### Selecting from crystals of space group P2/c by effective electron mass

Among 12 crystals of space group P2/c, the search looks for an effective electron mass of 0.454 mₑ, within 0.030 mₑ. Each candidate receives its own calculation with PBE in VASP.

The following table gives the band gap of each candidate from earlier calculations.

\begin{tabular}{lr}
\hline
candidate & band gap (eV) \\
\hline
Mg3Sn3Se2S4 & 0.73 \\
HfGeO4 & 3.34 \\
KSbSe2 & 1.13 \\
ZrTiO4 & 2.75 \\
ZrHfO4 & 4.12 \\
YTaO4 & 4.03 \\
CsSbSe2 & 1.37 \\
Na3SbO4 & 2.12 \\
TaInO4 & 3.50 \\
Cd2SO4 & 1.71 \\
SiGeO4 & 2.91 \\
YSbO4 & 2.40 \\
\hline
\end{tabular}

Earlier results for crystals of space group P2/c show that those with a larger band gap mostly have a larger effective electron mass. This guides the choice of candidates.

The first result, for HfGeO4, is 0.528 mₑ. The value is too high, so ZrTiO4, with a smaller band gap of 2.75 eV, comes next and gives 0.734 mₑ. With ZrTiO4, the result drifts away from the target, so the rule based on the band gap does not hold here. Since the value lies above the target, the search picks Na3SbO4, whose band gap of 2.12 eV is smaller. It gives 0.375 mₑ. By a linear estimate, the target corresponds to a band gap of about 2.26 eV. Of the candidates left, YSbO4 with 2.40 eV comes closest and returns 0.446 mₑ. The crystal therefore fits the target, which ends the search.